## Adjustment of the pressure for a chosen volume per atom of Hf2Ti2VN5 (I4/mmm)

This section determines the pressure at which Hf2Ti2VN5 (I4/mmm) has a volume per atom of 9.841 Å³, to within 0.020 Å³, using PBEsol calculations in VASP. I could run the calculations only at the following settings: 0, 4, 8 and 16 GPa.

A first run at 0 GPa resulted in 10.097 Å³.

It is known that pressure lowers the volume per atom. Because the current value was too high, this pointed to 8 GPa as the next setting, and the run there gave 9.834 Å³.

With this value inside the tolerance, I ended the search, having made two runs.